We looked for the strain along [110] under uniaxial stress that brings the volume per atom of GaNi6Si (P4/mmm) to 10.428 Å³, with a tolerance of 0.007 Å³, using LDA in VASP. The runs were limited to -1, 0, +1 and +2 %, so no other settings were available to us.

At 0 %, the result is 10.376 Å³. Our current value is too low. From physics we expect that stretching a crystal usually gives it more volume. Following that, we chose +1 %, and it gave 10.414 Å³. Since the last step helped but did not reach the target, we continued to +2 %, which gives 10.449 Å³. We could not find a setting that hits 10.428 Å³ within the tolerance. It sits between the results of the neighbouring settings +1 % and +2 %. Of these, +1 % comes closest with 10.414 Å³. Drawing a straight line between them suggests the target would be reached at about +1.4 %.